We look for a band gap of 0.512 eV, within 0.040 eV, among 12 crystals that contain arsenic. The candidates are calculated one after the other with r2SCAN+D3(BJ), run in GPAW. Before these calculations, each structure had been relaxed with r2SCAN.

The table below gives the mean atomic mass of each candidate, which is known in advance.

| candidate | mean atomic mass (u) |
|---|---|
| LaSb2As3 (P-6m2) | 101.20 |
| AlIn7Sb2As6 (Pm) | 95.24 |
| Ga2In2Sb3As (Pmm2) | 101.16 |
| In5As2P3 (C2) | 81.69 |
| Ga3AsP2 (Cm) | 57.67 |
| Al3GaSbAs3 (Amm2) | 62.15 |
| Al2InSbAs2 (Imm2) | 73.40 |
| Al3AsP2 (P-3m1) | 36.30 |
| AlIn5As4P2 (Pmm2) | 80.23 |
| In2AsP (P-4m2) | 83.88 |
| In2AsP (R3m) | 83.88 |
| AlGa2In2SbAs4 (Cm) | 81.75 |

A trend from earlier results guides the choice. Among crystals that contain arsenic, those whose mean atomic mass is higher mostly have a band gap that is smaller.

The first candidate is AlIn5As4P2, which gives 0.666 eV. That is too high, so next we pick a crystal with a higher mean atomic mass: In2AsP (P-4m2), at 83.88 u. It gives 0.511 eV. That is close enough to 0.512 eV, and the search ends with this crystal.